**Determination of the biaxial strain in the (0001) plane that sets the minimum direct gap of MoS2 (P6_3/mmc)**

The aim is to find the biaxial strain in the (0001) plane at which MoS2 (P6_3/mmc) has a minimum direct gap of 1.65 eV, within 0.02 eV. The minimum direct gap is calculated with PBEsol in FLEUR. Structural relaxation was done in advance, with PBE+D3(BJ). Only the settings -1.6, -0.8, 0, +0.8 and +1.6 % are accessible to the calculations.

The search starts at 0 %, which gives 1.70 eV. Too high. A second run at −0.8 % is needed to see which way the value moves. It gives 1.79 eV. A straight line through the last two runs reaches the target at about +0.44 %. The nearest available setting is +0.8 %, which gives 1.61 eV. Neither 0 % nor +0.8 % reaches the tolerance, although the target of 1.65 eV lies between their results and the two settings are neighbours. The search therefore ends without a match. Closest: +0.8 %, with 1.61 eV. By linear interpolation, the target would be reached at about +0.44 %.